Finding the pressure that gives V2O5 (I4/mmm) the mean nearest-neighbour distance I want

The question is at which pressure the mean nearest-neighbour distance of V2O5 (I4/mmm) reaches 1.7362 Å, within 0.0030 Å, and PBEsol calculations in Quantum ESPRESSO 7.5 are used to find it. Runs are only possible at 0, 4, 8, 12 and 16 GPa, so the answer has to come from one of those settings.

A first calculation at 0 GPa comes out at 1.7756 Å. Because pressure usually brings the atoms closer together, a result that is too high points toward 8 GPa. Running that setting gives 1.7471 Å. A straight line through the last two runs reaches the target at about 11.1 GPa. The nearest available setting is 12 GPa, which gives 1.7350 Å. That is within the tolerance of the target, so the search stops here.